Setting the band gap of Ba2Hf2SO5 (Pmmm) through adjustment of the pressure

This section determines, by PBE calculations in GPAW, the pressure that brings the band gap of Ba2Hf2SO5 (Pmmm) to 2.15 eV with a tolerance of 0.01 eV. Calculations can be run only at the following settings: 0, 3, 6, 9 and 12 GPa.

The first run, at 0 GPa, gives 2.24 eV.

Next is 6 GPa, which gives 2.19 eV. It was chosen because the first run, at an extreme of the range, gave a value above the target, so only one side of the range was left to search.

On a linear estimate from the two most recent runs, the target lies near 10.8 GPa. A run at 12 GPa, the nearest available setting, gives 2.15 eV.

The target is reached to within tolerance, and the search ends.

All runs discussed in this section are collected in the table below, in chronological order.

```
pressure (GPa)	band gap (eV)
0	2.24
6	2.19
12	2.15
```